## Selection of a crystal from crystals of space group Pm-3n by its lattice parameter a

The search is for a crystal among 9 crystals of space group Pm-3n whose lattice parameter a is 5.1964 Å within 0.0100 Å. Calculations with vdW-DF-cx in SIESTA are done for one candidate at a time. Values of mean atomic mass are known in advance for all candidates and are shown below.

```
candidate	mean atomic mass (u)
Ti3Cu	51.8
Ta3Au	185.0
Ga3Au	101.5
V3Au	87.4
Nb3Au	118.9
Ta3Sb	166.2
Ti3Pd	62.5
Ti3Ir	84.0
Zr3Au	117.7
```

For crystals of space group Pm-3n, earlier results show that a higher mean atomic mass mostly goes with a larger lattice parameter a. This was used to guide the choice.

Starting with V3Au, a value of 4.8280 Å is found. Too low a value is obtained, so the search moves to a higher mean atomic mass. Ta3Au, at 185.0 u, gives 5.1957 Å. With the target of 5.1964 Å matched within tolerance, the search ends at this crystal after two runs.